Crystals that contain zinc: selecting by transverse speed of sound

We search 15 crystals that contain zinc for a transverse speed of sound of 1.80 km/s, within 0.09 km/s. The calculations use r2SCAN+D3(BJ) in the unnamed code. One candidate is done at a time.

Earlier calculations give the mean nearest-neighbour distance of each candidate:

```json
[
  {"candidate": "Sc3ZnGaCdO8", "structure": "R3m", "mean nearest-neighbour distance (Å)": 2.03},
  {"candidate": "Sc3Zn2GaO8", "structure": "R-3m", "mean nearest-neighbour distance (Å)": 2.01},
  {"candidate": "Zn3Hg3TeSe3S2", "structure": "P31m", "mean nearest-neighbour distance (Å)": 2.47},
  {"candidate": "ZnHgTeSe", "structure": "R3m", "mean nearest-neighbour distance (Å)": 2.54},
  {"candidate": "Zn3Hg3Te2Se3S", "structure": "P31m", "mean nearest-neighbour distance (Å)": 2.49},
  {"candidate": "Zn2Hg2TeSe2S", "structure": "R3m", "mean nearest-neighbour distance (Å)": 2.49},
  {"candidate": "Zn3TeS2", "structure": "I-4m2", "mean nearest-neighbour distance (Å)": 2.39},
  {"candidate": "Zn2Ge2AsP3", "structure": "C2", "mean nearest-neighbour distance (Å)": 2.34},
  {"candidate": "ZnHgSeS", "structure": "R3m", "mean nearest-neighbour distance (Å)": 2.44},
  {"candidate": "ScZnGaO4", "structure": "Imma", "mean nearest-neighbour distance (Å)": 2.00},
  {"candidate": "ScZn2Ga3O8", "structure": "R-3m", "mean nearest-neighbour distance (Å)": 1.98},
  {"candidate": "ZnGaIn3CdO8", "structure": "R3m", "mean nearest-neighbour distance (Å)": 2.06},
  {"candidate": "Sc2ZnO4", "structure": "spinel", "mean nearest-neighbour distance (Å)": 2.04},
  {"candidate": "K2MgZnF6", "structure": "Fm-3m", "mean nearest-neighbour distance (Å)": 2.15},
  {"candidate": "NaScZn4N4", "structure": "P2/m", "mean nearest-neighbour distance (Å)": 2.06}
]
```

For crystals that contain zinc, a larger mean nearest-neighbour distance mostly goes with a lower transverse speed of sound. We use this to pick the next candidate.

Start with ScZnGaO4. Result: 3.86 km/s. The last result is too high. So a crystal with a larger mean nearest-neighbour distance is next: ZnHgSeS, with 2.44 Å. It gives 1.75 km/s. This crystal matches the target 1.80 km/s. The search stops after two runs.